The task is to find, among 9 crystals with the half-Heusler structure, one whose effective hole mass equals 0.351 mₑ within 0.010 mₑ. Calculations with PBEsol in Elk 10.4.9 are done one candidate at a time. Each structure had first been relaxed with a different method, r2SCAN. For each candidate, the band gap has already been calculated. We collect these values here.

```
candidate,band gap (eV)
NbRuBi,0.401
ZrIrSb,1.398
TiIrAs,0.739
TaRuAs,0.434
TiIrSb,0.811
NbRuAs,0.296
TaRuBi,0.441
ScPdAs,0.484
ZrSO,1.090
```

Earlier results suggest a rule that holds for crystals with the half-Heusler structure. Where the band gap is larger, the effective hole mass is mostly smaller. We follow this rule in choosing candidates.

1. The first candidate is ZrSO. Its effective hole mass comes out as 0.571 mₑ.
2. The result lies above the target. We therefore turn to a crystal with a larger band gap: ZrIrSb, at 1.398 eV. Its value is 0.349 mₑ.

This is the crystal we were looking for.